# Li2O (antifluorite): reaching a set ionisation energy by adjusting thickness of a film with (311) faces

My target is an ionisation energy of 4.548 eV for Li2O (antifluorite), with a tolerance of 0.004 eV. I vary the thickness of a film with (311) faces and calculate each setting with LDA in GPAW 26.7.0. All structures were relaxed beforehand with HSE06, and I kept them fixed for the calculations reported here. Runs are possible only at 5.5, 9.7, 13.8 and 18 Å, so the answer has to come from these settings.

At 18 Å I get 4.556 eV.

Since the first value, taken at one end of the available settings, was too high, the remaining candidates all lie on a single side. Next comes 9.7 Å, and it gives 4.509 eV.

The runs at 9.7 Å and 18 Å lie on either side of the target. At 13.8 Å, between the two, I get 4.547 eV.

This meets the target within the tolerance, so I concluded the search after three runs.